**Tuning the density of BaZrO3 (cubic perovskite) by strain along [111] under uniaxial stress**

The question is which strain along [111] under uniaxial stress gives BaZrO3 (cubic perovskite) a density of 5.984 g/cm³, within 0.005 g/cm³. It was answered by calculations with MACE-MPA-0 in MACE. Bear in mind that we can only look at -2, -1, 0, +1 and +2 %, since those are the settings for which runs can be done here.

The first run, at 0 %, gives 5.955 g/cm³. The value so far is too low. Since stretching a crystal usually lowers its density, the next setting to try is -2 %, which gives 6.008 g/cm³. A straight line through the last two runs reaches the target at about -1.1 %. The nearest available setting is -1 %, which gives 5.981 g/cm³. That meets the target within the tolerance, which ends the search after three runs.

The following table gathers the runs described above, listed in the sequence in which they were made.

| strain (%) | density (g/cm³) |
|---|---|
| 0 | 5.955 |
| -2 | 6.008 |
| -1 | 5.981 |